At which biaxial strain in the (0001) plane does the density of ZrSnSe3S (P3m1) come to 5.61 g/cm³, within 0.01 g/cm³? Calculations with CHGNet 0.3.0+D3(BJ), run in the chgnet package, are used to find out. Calculations are available only at -1, 0, +1 and +2 %.

The search begins at 0 %, which gives 5.56 g/cm³. At this stage the result is too low. It is known that stretching a crystal usually lowers its density, so the search moved to -1 %, which gave 5.61 g/cm³. As this is within the tolerance around the target, the search ends.